# Crystals that contain boron with a given density

Target: a density of 7.9 g/cm³ (within 0.2 g/cm³) among 12 crystals that contain boron. Candidates are calculated one at a time with r2SCAN+rVV10 using VASP. Candidates listed with their known mean atomic mass:

| candidate | structure | mean atomic mass (u) |
|---|---|---|
| ZrB2 | P6/mmm | 37.61 |
| MgBH5 | P4/mmm | 5.74 |
| LaB6 | Pm-3m | 29.11 |
| BN | R3m | 12.41 |
| MgB | CsCl type | 17.56 |
| BN | P6_3/mmc | 12.41 |
| AuBF4 | P4/mmm | 47.30 |
| BP | NiAs type | 20.89 |
| RhB2N3 | P-4m2 | 27.76 |
| BP | zinc blende | 20.89 |
| BBi | CsCl type | 109.89 |
| YB6 | Pm-3m | 21.97 |

Within crystals that contain boron, earlier data link a higher mean atomic mass with a higher density in most cases. This guides the choice, and the rule is not applied beyond crystals that contain boron.

A first calculation for BBi yields 9.6 g/cm³. This is too high, so a crystal with a lower mean atomic mass is next: AuBF4, with 47.30 u. It gives 7.9 g/cm³. This crystal is the one that was looked for. No further candidates are checked.